## Screening crystals of three elements for a wanted maximum zone-centre phonon frequency without LO shift

The question here is which of 9 crystals of three elements has a maximum zone-centre phonon frequency without LO shift of 711.0 cm⁻¹, within 20.0 cm⁻¹. We calculate the maximum zone-centre phonon frequency without LO shift for one candidate at a time with SevenNet-l3i5 in SevenNet. We already have the mean atomic mass for each candidate, so we list it here:

| candidate | mean atomic mass (u) |
|---|---|
| PdPt2Si3 (P4mm) | 96.81 |
| CaTaO3 (I4/mcm) | 53.80 |
| Ta4CrC5 (R-3m) | 83.59 |
| Li2ScTa (Pmm2) | 59.95 |
| LaAlAu (P6_3/mmc) | 120.95 |
| CdSnO3 (R32) | 55.82 |
| Hf2ZnO5 (Cmcm) | 62.79 |
| GeBi2Te4 (I-4m2) | 143.00 |
| Si2Sn3C3 (P3m1) | 56.04 |

For crystals of three elements, earlier results suggest that the mean atomic mass and the maximum zone-centre phonon frequency without LO shift tend to move in opposite directions: a higher mean atomic mass mostly means a lower maximum zone-centre phonon frequency without LO shift. That guides which candidate to try. The first candidate, CdSnO3, gives 598.8 cm⁻¹. Since that falls short, we go for a lower mean atomic mass. CaTaO3, with a mean atomic mass of 53.80 u, gives 698.4 cm⁻¹. This is close enough to the target of 711.0 cm⁻¹, so the search ends with this crystal after two runs.